The question is at which pressure the volume per atom of Hf3Ti3C4 (P3m1) reaches 12.78 Å³, within 0.06 Å³. Calculations with WC in SIESTA 5.4.2 answer it. Calculations are available only at 0, 4, 8, 12 and 16 GPa.

At 0 GPa, the first run gives 13.68 Å³.

The last value was too high. It is known that pressure lowers the volume per atom. We therefore try 8 GPa. With this setting the result is 13.02 Å³.

By a linear estimate, the target lies at about 10.9 GPa. We take the nearest available setting, 12 GPa. The result is 12.74 Å³.

This meets the target. At 12 GPa, the value is 12.74 Å³.